**Tuning the mean nearest-neighbour distance of Cu2HgGeS4 (I-42m) by biaxial strain in the (001) plane**

The aim was to find the biaxial strain in the (001) plane at which the mean nearest-neighbour distance of Cu2HgGeS4 (I-42m) reached 2.301 Å, within 0.001 Å. This was done with PBEsol calculations in VASP 6.6.1. The calculations were restricted to the settings -2, -1, 0, +1 and +2 %, and no other values were accessible.

A first run was made at -2 % and gave 2.292 Å. The result up to this point had been too low. As stretching a crystal usually moves its atoms apart, -1 % lay on the side that should correct this, and it gave 2.296 Å. Drawing a straight line through the last two results placed the target near +0.3 %. The closest setting available was 0 %, and it gave 2.300 Å. Since this fell within the tolerance, the search stopped after three runs.